Out of 15 crystals that contain cobalt, which one has a volume per atom of 9.234 Å³ (within 0.300 Å³)? To find out, we calculated the volume per atom for the candidates one after the other, using PET-OMat-S in UPET. We already have the mean atomic mass for all candidates. It is given in the following table.

| candidate | mean atomic mass (u) |
|---|---|
| CoNiCu2 (Cmmm) | 61 |
| FeCoSi (P-3m1) | 48 |
| Fe2Co3Cu3 (P-4m2) | 60 |
| CoNiPt2 (Cmmm) | 127 |
| Fe2CoRh (Cmcm) | 68 |
| Al2CoNi2Ge (P4mm) | 50 |
| Co3B (Pnma) | 47 |
| Mn3Co2PtSb3 (P3m1) | 94 |
| Ga2Fe3Co3C (P4mm) | 55 |
| VCo6Si3Ge3 (P6mm) | 54 |
| VAlCoCu (P4mm) | 50 |
| Fe2CoNi2Pt5 (P4mm) | 126 |
| CoRu7 (Amm2) | 96 |
| LaCoPdSi2 (I-4m2) | 72 |
| CrFeCoSi (F-43m) | 49 |

Previous results for crystals that contain cobalt suggest that the mean atomic mass and the volume per atom tend to rise together: a higher mean atomic mass mostly means a larger volume per atom. We let this guide our choice.

First we calculated CrFeCoSi: 11.260 Å³. Since this is too high, the next candidate should have a lower mean atomic mass. We chose Co3B (47 u) and got 9.355 Å³. This matches 9.234 Å³ within the tolerance, so the search is over.